The biaxial strain in the (0001) plane is varied for HfSnO3 (R-3). The aim is a density of 6.939 g/cm³, with a tolerance of 0.010 g/cm³. VASP 6.6.1 computes each run with rev-vdW-DF2. The available settings are -4.5, -3, -1.5 and 0 %. No others can be used.

The first run is at 0 %. It gives 6.649 g/cm³. The value so far is too low. We know that stretching a crystal usually lowers its density. The next setting is therefore -1.5 %. It gives 6.733 g/cm³. A straight line through the last two runs reaches the target at about -5.2 %. The nearest available setting is -4.5 %. It gives 6.938 g/cm³. This is within tolerance. The answer is -4.5 %, where the value is 6.938 g/cm³. The search used three runs.